### Finding a crystal with a given band gap among crystals that contain gallium

Which of 12 crystals that contain gallium has a band gap of 3.256 eV, within 0.100 eV? To answer this, PBE calculations are run in GPAW on one candidate after another. The geometries were taken from an earlier relaxation with PBEsol.

The known values of the mean atomic mass for the candidates are collected in the following table.

| candidate | structure | mean atomic mass (u) |
|---|---|---|
| AlGa3S6 | R3 | 42.85 |
| Al4GaAs2P3 | P1 | 42.04 |
| Ga2In4As3P3 | Cm | 76.37 |
| GaInSb2 | Pmn2_1 | 107.02 |
| Al2Ga4As5N | P3m1 | 60.12 |
| MgAlGa3CdO8 | R3m | 35.78 |
| GaBAs2 | P-4m2 | 57.59 |
| Hf2Ga3Au3 | Amm2 | 144.63 |
| Ga5As3P2 | Imm2 | 63.53 |
| GaNO4 | I-4 | 24.62 |
| Ga2InSb3 | R3 | 103.26 |
| Ga6SbAs5 | Cm | 76.23 |

For crystals that contain gallium, it is known from earlier results that the mean atomic mass and the band gap mostly move in opposite directions: those with a higher mean atomic mass tend to have a smaller band gap. This served as a guide in choosing.

The first calculation is made for Ga5As3P2 and gives 1.037 eV. As this is below the target, the next candidate is GaNO4, whose mean atomic mass of 24.62 u is lower. Its calculation yields 4.313 eV. By a linear estimate from the last two runs, the target lies at a mean atomic mass of about 37.17 u. The calculation for the nearest remaining candidate, MgAlGa3CdO8 with 35.78 u, gives 2.603 eV. Within the three runs that were made, no crystal reached the target. The remaining window for the mean atomic mass, bounded by 24.62 u below and 35.78 u above, follows from the results and from the rule that directed the search, and none of the untried candidates lies inside it. The nearest value obtained was that of MgAlGa3CdO8, 2.603 eV.